**Crystals of space group P4/nmm with a prescribed Young's modulus**

The target is a Young's modulus of 91.0 GPa, within 2.0 GPa, among 8 crystals of space group P4/nmm. Each candidate is calculated in turn with LDA, using VASP.

Known values of the mean nearest-neighbour distance from earlier calculations are collected for all candidates here.

| candidate | mean nearest-neighbour distance (Å) |
|---|---|
| WO3 | 1.8338 |
| BaLiTeF | 2.6690 |
| ZnSe | 2.4815 |
| KNaTe | 3.1836 |
| PbClF | 2.6668 |
| SrClF | 2.6280 |
| BaClF | 2.7808 |
| CaClF | 2.4949 |

Among crystals of space group P4/nmm, a larger mean nearest-neighbour distance has mostly gone with a lower Young's modulus in earlier results, and the search uses this to choose.

A first calculation, for PbClF, yields 64.1 GPa.

With the result too low, CaClF is chosen for its smaller mean nearest-neighbour distance of 2.4949 Å. It returns 92.1 GPa.

This crystal matches the target of 91.0 GPa and is the one that was looked for. The search ends after two runs.